The question now is which of 12 crystals that contain magnesium has a formation energy of -1.08 eV/atom, to within 0.03 eV/atom. I calculate the formation energy with PET-MAD-S 1.6+D3(BJ) in UPET 0.3.1, one candidate at a time.

For each candidate the mean nearest-neighbour distance is already available from earlier calculations. I list them here.

| candidate | structure | mean nearest-neighbour distance (Å) |
|---|---|---|
| Mg2CdHgI8 | Pm | 2.757 |
| MgNb2S4 | Pnnm | 2.476 |
| MgCdTe2 | P-4m2 | 2.787 |
| MgZnAsF | P-6m2 | 2.333 |
| MgZn4Se2S3 | R3m | 2.356 |
| Mg2SiSnN4 | I-4 | 1.878 |
| Mg4Te2SeS | Amm2 | 2.575 |
| Ca2Mg4Bi3Sb | Cm | 2.953 |
| Ca3MgCl8 | C2/m | 2.606 |
| MgTe | rock salt | 2.952 |
| MgAg2SnTe4 | Aem2 | 2.760 |
| MgCd4Se4S | Imm2 | 2.584 |

Among crystals that contain magnesium, a larger mean nearest-neighbour distance has mostly gone with a higher formation energy in earlier results, so I let that steer the search.

1. I start with MgCdTe2, whose formation energy comes out at -0.81 eV/atom.
2. The result is too high. The next candidate should have a smaller mean nearest-neighbour distance, so I take Ca3MgCl8, with 2.606 Å, and obtain -2.63 eV/atom.
3. A straight line through the last two results puts the target at a mean nearest-neighbour distance of about 2.760 Å. Of the crystals left, MgAg2SnTe4 comes nearest, at 2.760 Å, and it gives -0.36 eV/atom.
4. Drawing a straight line through the two latest points, I expect the target at a mean nearest-neighbour distance of about 2.711 Å. I take Mg2CdHgI8, at 2.757 Å, the nearest one left, and obtain -1.09 eV/atom.

This is close enough to the target of -1.08 eV/atom, so I stop here with this crystal after four runs.